**Which of the crystals that contain nitrogen has the wanted band gap**

One candidate at a time, PBE calculations in Quantum ESPRESSO 7.5 give the band gap of 11 crystals that contain nitrogen until one reaches 0.64 eV, within 0.05 eV. The crystal structures were relaxed beforehand with PBEsol. Already at hand is the mean atomic mass of every candidate:

| candidate | mean atomic mass (u) |
|---|---|
| YGa2N3 (Cm) | 45 |
| Sc3InN4 (R-3m) | 38 |
| ZrHf2Cr3N6 (Amm2) | 57 |
| Ga2InN3 (I4/mmm) | 49 |
| Ti4V2CN (P-3m1) | 40 |
| Zr2Hf2C3N (R-3m) | 74 |
| Mg2SiSnN4 (I-4) | 31 |
| Ta3Nb2CrN6 (P3) | 72 |
| Ti3CrW2N6 (P-6) | 54 |
| Ga2InN3 (Cm) | 49 |
| AlIn4N5 (R-3m) | 56 |

Earlier results for crystals that contain nitrogen show that a higher mean atomic mass mostly goes with a smaller band gap. This guides the choice.

The first candidate is Ti4V2CN. Its band gap comes out as 0.00 eV.

Below target, so Mg2SiSnN4 is chosen for its lower mean atomic mass of 31 u. It yields 2.19 eV.

A straight line through the last two results puts the target at a mean atomic mass of about 37 u. Closest among those left is Sc3InN4 (38 u), which gives 0.67 eV.

The search ends here, after three runs. This crystal is the one sought.